Calculations with PBE in VASP are used to answer one question: at which biaxial strain in the (0001) plane does SiO2 (P3_221) reach a band gap of 5.599 eV, within 0.010 eV? Only a fixed set of settings can be run: -2.4, -1.2, 0, +1.2 and +2.4 %.

At 0 %, the starting point, the value comes out as 5.671 eV. That is too high. One run does not show which way to go, so a second run follows at -2.4 %. It gives 5.786 eV. A linear estimate from the last two runs puts the target at about +1.5 %. The closest setting we can use is +1.2 %, and it gives 5.604 eV. The run at +1.2 % gives 5.604 eV, which is close enough to 5.599 eV. The search ends after three runs.